Searching over the strain along [001] under uniaxial stress for a wanted volume per atom in Ni2PdPtGe4 (Pm)

We look for the strain along [001] under uniaxial stress that brings the volume per atom of Ni2PdPtGe4 (Pm) to 15.191 Å³ (tolerance 0.007 Å³), calculating with PBE in VASP. Calculations can be done at -3, -2, -1 and 0 % and at no other setting.

The first run, at 0 %, gives 15.342 Å³.

So far the result is too high. We know that stretching a crystal usually gives it more volume. That points to -2 %, which gives 15.242 Å³.

Going by a straight line through the last two results, the target should be near -3.0 %. At -3 %, the nearest setting, we get 15.195 Å³.

That is within the tolerance, so the search stops here.

The table below lists every run so far, earliest first.

| strain (%) | volume per atom (Å³) |
|---|---|
| 0 | 15.342 |
| -2 | 15.242 |
| -3 | 15.195 |